The task is to find, among 11 crystals with the zinc-blende structure, a crystal with a band gap of 1.088 eV, to within 0.100 eV, calculating one candidate at a time with WC in FLEUR. Before any of this, the structures had been relaxed with a different method, PBEsol. Each candidate's mean atomic mass is already available, as listed here:

| candidate | mean atomic mass (u) |
|---|---|
| NiSe | 68.8 |
| BP | 20.9 |
| ScAs | 59.9 |
| MgO | 20.2 |
| CuCl | 49.5 |
| AlSb | 74.4 |
| NiSb | 90.2 |
| MgTe | 76.0 |
| AlIn | 70.9 |
| SnS | 75.4 |
| BN | 12.4 |

What guides the choice is a trend in earlier results for crystals with the zinc-blende structure: where the mean atomic mass is higher, the band gap is mostly smaller.

1. Our first pick is AlIn. It comes out at 0.000 eV.
2. Since that is too low, CuCl, with a lower mean atomic mass of 49.5 u, is next. Result: 0.531 eV.
3. Drawing a straight line through the last two points, the target should sit near a mean atomic mass of 27.1 u. The closest remaining candidate is BP, at 20.9 u, which gives 1.145 eV.

That settles it: this crystal is the one we were looking for.